We look for a crystal with a minimum direct gap of 4.8 eV, within 0.1 eV, among 12 crystals that contain lead. Candidates are calculated one at a time with rev-vdW-DF2, using VASP 6.6.1. All calculations used structures that had been relaxed beforehand with PBE.

The table below lists the mean atomic mass of each candidate, which is already known.

| candidate | mean atomic mass (u) |
|---|---|
| CaTi2PbO6 (P4/mmm) | 43.9 |
| Li2MgPbP2O8 (P-3) | 31.1 |
| MgZnPbS3 (Imm2) | 65.5 |
| MoPbO4 (I4_1/a) | 61.2 |
| CaZr2PbO6 (P4/mmm) | 52.6 |
| ZrTiPb2O6 (P4mm) | 64.9 |
| SnPb6Se7 (I4/mmm) | 136.8 |
| Cs2PbO3 (Cmc2_1) | 86.8 |
| HfTiPb2O6 (P4mm) | 73.7 |
| TiSnPb2O6 (P4mm) | 67.7 |
| CdPbSeS (R3m) | 107.7 |
| Rb2PbO3 (Cmc2_1) | 71.0 |

Among crystals that contain lead, a higher mean atomic mass has mostly gone together with a smaller minimum direct gap in earlier results, and the search uses this to choose the next candidate. First, ZrTiPb2O6 is calculated, giving 2.9 eV. That is too low. A candidate with a lower mean atomic mass is needed, so Li2MgPbP2O8 (31.1 u) comes next and gives 4.8 eV. With this result, the search for a crystal near 4.8 eV is complete.